Using UPET with PET-OMat-S, we search for the pressure that brings the lattice parameter a of Ga4Te3S3 (Immm) to 3.90 Å within 0.01 Å. The accessible settings are restricted to 0, 1, 2 and 4 GPa.

A first calculation at 0 GPa returns 3.99 Å. The value obtained so far is too high. It is known that pressure usually shortens the lattice parameters, so the search moves to 2 GPa and obtains 3.95 Å.

Drawing a straight line through the last two results points to about 4.5 GPa. The run at 4 GPa, closest to this, gives 3.90 Å. No further adjustment is required, as this result meets the tolerance.

The table below summarizes every run in chronological order.

| pressure (GPa) | a (Å) |
|---|---|
| 0 | 3.99 |
| 2 | 3.95 |
| 4 | 3.90 |